We want to find the biaxial strain in the (001) plane at which NbP (I4_1md) has an in-plane stress of -7.276 GPa, give or take 0.800 GPa. To do so, we run calculations with MS2 in VASP. The calculations can only be carried out at a fixed set of settings, namely -2, -1, +1 and +2 %.

Starting at -1 %, the calculation returns -3.841 GPa.

The value so far is too high. Since more stretching needs more tensile stress, the next setting to try is -2 %, on the side this points to. It gives -7.713 GPa. That result lies within the tolerance, and the search ends here, after two runs.